It is asked which of 9 films with (11-20) faces has a density of states near the Fermi level of 0.26 states/eV per atom, within 0.02 states/eV per atom. The density of states near the Fermi level is calculated with r2SCAN+rVV10 in the unnamed plane-wave code for one candidate at a time. Earlier calculations provide the mean nearest-neighbour distance for every candidate. These values are collected in the following table.

```
candidate       crystal structure    film  mean nearest-neighbour distance (Å)
InCu2Sb(11-20)              P-6m2  10.5 Å                                2.566
Al3Ni2(11-20)               P-3m1   4.0 Å                                2.399
MoGeO2(11-20)                R-3m   5.6 Å                                2.023
WSiC2(11-20)                 P3m1   6.2 Å                                1.876
Al3NiPt(11-20)               P3m1   8.3 Å                                2.446
LaI(11-20)              NiAs type   9.9 Å                                3.257
ThAl2(11-20)               P6/mmm   6.6 Å                                2.796
NbN(11-20)                WC type  11.7 Å                                2.170
TaWC(11-20)                  P3m1   6.1 Å                                2.088
```

For films with (11-20) faces, a larger mean nearest-neighbour distance has mostly been found to go with a higher density of states near the Fermi level in earlier results, and the choice of the next candidate is guided accordingly. For the first candidate, LaI(11-20), the calculation gives 0.79 states/eV per atom. A crystal with a smaller mean nearest-neighbour distance is needed because the last value is too high. The choice falls on Al3Ni2(11-20) (mean nearest-neighbour distance 2.399 Å), which gives 0.67 states/eV per atom. Since the value exceeds the target, a candidate with a smaller mean nearest-neighbour distance is chosen, namely MoGeO2(11-20) (2.023 Å). The calculation yields 0.26 states/eV per atom. The result lies within the tolerance of the target, so this is the crystal that was looked for, and the search is concluded after three runs.